# Choosing the biaxial strain in the (001) plane that gives Mg3Ru2 (P4_132) a wanted volume per atom

Here the task is to find which biaxial strain in the (001) plane gives Mg3Ru2 (P4_132) a volume per atom of 16.366 Å³, within 0.010 Å³, and PET-OMAD-S calculations in UPET do the work. We're limited here, because the only settings available for a run are -1, -0.5, 0, +0.5 and +1 %.

Beginning at 0 %, the result is 16.297 Å³.

The value so far is too low, and since stretching a crystal usually gives it more volume, the next setting to try is +0.5 %, which gives 16.367 Å³.

That is close enough, and with two runs made the search is finished.

For exactly 16.366 Å³, interpolation between the runs gives about +0.493 %.